# Finding the strain along [1-100] under uniaxial stress that gives NaAg4Sb2 (R-3m) a chosen mean nearest-neighbour distance

Which strain along [1-100] under uniaxial stress gives NaAg4Sb2 (R-3m) a mean nearest-neighbour distance of 2.9227 Å, within 0.0003 Å? We answer this with rev-vdW-DF2 calculations in CP2K. We restrict the search to -1.5, 0, +1.5 and +3 %, since these are the only settings at which a run is possible.

The first run, at −1.5 %, gives 2.9083 Å. So far the result is too low. We know that stretching a crystal usually moves its atoms apart. This points us to +1.5 %, and the run there gives 2.9235 Å. Between −1.5 % and +1.5 % the value crosses the target, so 0 % comes next. It yields 2.9221 Å. We find no setting within the tolerance. The results for 0 % and +1.5 % enclose the target, 2.9227 Å, and 0 % lies closest at 2.9221 Å. Drawing a straight line between the two, we estimate the target at about +0.6 %.